SiGe2Sn (R3m): choice of biaxial strain in the (0001) plane for a target density

PBE calculations in VASP are used to find the biaxial strain in the (0001) plane that gives SiGe2Sn (R3m) a density of 4.59 g/cm³. A result within 0.01 g/cm³ counts as a match. Calculations can be run at 0, +0.8, +1.6 and +2.4 % and at no other settings.

The search starts at 0 %. The result there is 4.70 g/cm³.

The value so far is too high. It is known that stretching a crystal usually lowers its density. The next setting is therefore +0.8 %. It gives 4.64 g/cm³.

A linear estimate from the last two runs puts the target near +1.47 %. The run is made at +1.6 %, the closest available setting. The result is 4.58 g/cm³.

The result meets the target within the tolerance. No further runs are needed.